Goal: a density of 4.682 g/cm³ (within 0.050 g/cm³) for GaInP2 (P-4m2), to be reached by adjusting the share of P replaced by As. All runs used PET-OMAD-S in UPET 0.3.1. Settings available for the runs: 0, 25, 50, 75 and 100 %. Nothing in between could be run.

First run at 0 %: 4.514 g/cm³. The first run had used a setting at one end of the range, and its result was too low. Only settings on one side were left, so 25 % came next. It gave 4.780 g/cm³. No setting met the target of 4.682 g/cm³. The neighbouring settings 0 % and 25 % bracketed it, but neither result was within the tolerance. The closest was 25 %, with 4.780 g/cm³. A straight line between the two results reached the target at about 16 %.